Finding the pressure at which Y2TaNbO8 (P2) reaches a target density

Goal: find the pressure that gives Y2TaNbO8 (P2) a density of 6.891 g/cm³, to within 0.020 g/cm³. Method: PBE in VASP. The setting is limited to a fixed set. It can take 0, 4, 8 and 12 GPa, and nothing in between.

We start at 0 GPa. The result is 6.407 g/cm³. The value so far is too low. Since pressure raises the density, the next setting is 4 GPa. It gives 6.583 g/cm³. Draw a straight line through the last two points. It hits the target near 11.0 GPa. The next run is at 12 GPa and gives 6.890 g/cm³. Close enough. The search stops after three runs.